The task is to find, among 9 crystals of three elements, one with a bulk modulus of 62.06 GPa ± 0.90 GPa. Candidates are calculated one after another with Stillinger-Weber in LAMMPS 22 Jul 2025.

The table below summarises the mean nearest-neighbour distance for each candidate, taken from earlier calculations.

```
candidate  structure  mean nearest-neighbour distance (Å)
Zn2HgTe3          P1                                 2.74
Zn3CdTe4        P3m1                                 2.66
Zn6Se5S           Cm                                 2.42
Hg3SeS2        I-4m2                                 2.56
ZnHg3Se4        P3m1                                 2.56
Hg3TeS2        I-4m2                                 2.59
Cd4HgTe5          Cm                                 2.80
Zn3HgSe4          Pm                                 2.47
Cd3Hg2Te5        R3m                                 2.80
```

For crystals of three elements, earlier results suggest that the mean nearest-neighbour distance and the bulk modulus mostly move in opposite directions. Candidates with a larger mean nearest-neighbour distance are therefore expected to have a lower bulk modulus.

We start with Zn3CdTe4. Its bulk modulus comes out as 50.11 GPa. Because the last result falls short of the target, Zn3HgSe4 is taken next for its smaller mean nearest-neighbour distance of 2.47 Å. Its result is 64.50 GPa. The value is too high, so the search turns to a larger mean nearest-neighbour distance: Hg3SeS2, at 2.56 Å, gives 62.20 GPa. The result matches the target of 62.06 GPa within the tolerance, and this crystal is the one sought. The search ends after three runs.